Selecting from films that contain oxygen by electron affinity

The search covers 10 films that contain oxygen and looks for an electron affinity of 2.3 eV, allowing 0.1 eV. Candidates are calculated singly with HSE06@PBE, using GPAW. The structures used here were relaxed beforehand with PBEsol, a separate method from the one used for the properties.

The following table gives the band gap of the candidates, taken from calculations made earlier.

| candidate | crystal structure | film | band gap (eV) |
|---|---|---|---|
| Hf2SeO3(100) | – | 10 Å, Se at the surface | 1.734 |
| AlInO3(11-20) | R3m | 6.5 Å | 3.295 |
| KIO3(010) | P2_1/m | 6.4 Å | 5.383 |
| Li2NbBiO6(11-20) | R-3 | 7.8 Å | 2.552 |
| MgZnO2(11-20) | P3m1 | 6.5 Å | 4.002 |
| In2O3(0001) | R-3c | 12.1 Å | 2.711 |
| Hf3Sn3Se4O8(010) | – | 7 Å, Se at the surface | 1.418 |
| C5S2O8(0001) | – | 8 Å, S at the surface | 3.853 |
| Si4PN3O2(110) | – | 9 Å, P at the surface | 2.925 |
| LaSO(110) | Cmce | 10.7 Å | 2.825 |

Among films that contain oxygen, earlier results show that those with a larger band gap mostly have a smaller electron affinity. This guides the choice of the next candidate.

The first candidate is AlInO3(11-20), whose electron affinity comes out as 4.5 eV. This is too high, so the next candidate should have a larger band gap. The choice is KIO3(010), whose band gap is 5.383 eV, and it gives 2.3 eV. This crystal is therefore the one the search was looking for, and the search ends after two runs.